This study identifies, by calculation, the biaxial strain in the (0001) plane required for the strain normal to the plane of HgTe (P3_221) to equal −0.731 % within 0.080 %. All runs use PBE as implemented in the unnamed plane-wave code. No settings other than -2, -1, +1 and +2 % were included in the calculations.

Starting at +1 %, we obtain −0.374 %.

The present value is too high. Because a crystal that is stretched in a plane usually gets thinner across it, the appropriate next setting is +2 %, and this yields −0.713 %.

As this matches −0.731 % within the tolerance, the procedure is complete after two runs.